At what number of layers does the minimum direct gap of HfSeS (P3m1) come to 2.510 eV, within 0.005 eV? The runs below, done with HSE06@PBE in GPAW, answer this. Before these calculations, the structures had been relaxed with PBE+D3(BJ). I should say that runs are possible at 1, 2, 3 and 4 layers and at nothing in between.

At 1 layer, the first calculation gave 2.592 eV. Next comes 3 layers, with a result of 2.511 eV. The reason for this choice is that the first run, at an end of the available settings, gave a value that was too high, which leaves only one side open. That meets the target within the tolerance, so there was no need to go further. In all, the search used two runs.